Search among crystals of four elements for a target density

The density of 9 crystals of four elements is calculated one by one with PBEsol in VASP 6.6.1 until one comes to 4.94 g/cm³ within 0.10 g/cm³. The mean atomic mass is already known for each candidate:

| candidate | mean atomic mass (u) |
|---|---|
| Ti2PdWSi4 (Pm) | 62.3 |
| CaTi2SnO6 (P4/mmm) | 35.1 |
| Sr2TiPtO6 (I4/m) | 51.4 |
| GaIn2AsN4 (I-4) | 53.8 |
| Ag2GePbO4 (P-6m2) | 69.9 |
| Ga7As2P3N2 (Imm2) | 54.2 |
| NiCu2Ag3Sn2 (Pm) | 93.4 |
| AlGaBSb3 (P3m1) | 78.8 |
| NaSr2AuO4 (P4/mmm) | 57.4 |

Earlier results for crystals of four elements show that those with a higher mean atomic mass mostly have a higher density. This trend guides the choice of candidates, and it applies only to crystals of four elements.

A first calculation for GaIn2AsN4 yields 6.23 g/cm³.

The result exceeds the target. Next is CaTi2SnO6, whose mean atomic mass is lower at 35.1 u, and it gives 5.01 g/cm³.

This crystal is the one sought, and the search ends after two runs.